# Finding the biaxial strain in the (0001) plane that gives SrHfFe2O6 (R3) the wanted density

For SrHfFe2O6 (R3), we search for the biaxial strain in the (0001) plane that gives a density of 6.267 g/cm³, within 0.010 g/cm³. Each run uses MACE-MPA-0 in MACE. We can run the calculations only at 0, +1, +2 and +3 %.

Our first run uses 0 % and returns 6.401 g/cm³. The current value is too high. Physics tells us that stretching a crystal usually lowers its density. On that basis we pick +2 % next and get 6.263 g/cm³. That is within the tolerance, so no further runs are needed. Between the runs, an interpolation puts exactly 6.267 g/cm³ at about +1.94 %.